The aim is to find the volume per atom at which the pressure of Sc (fcc) reaches 5.9 GPa, within 1.0 GPa. Calculations with LDA in the unnamed plane-wave code are used. Calculations are available only at 17.971, 19.786, 20.686, 21.585, 22.485, 24.283, 24.472, 24.644, 25.183, 25.196 and 26.935 Å³.

A first run at 21.585 Å³ gives 2.4 GPa. The current value is too low, and a smaller volume means a higher pressure. The search therefore moves to 19.786 Å³, which yields 8.9 GPa. By linear estimate from the last two runs, the target lies at about 20.616 Å³. The run at 20.686 Å³, the nearest setting available, gives 5.4 GPa. The run at 20.686 Å³ gives 5.4 GPa and meets the target of 5.9 GPa, after three runs.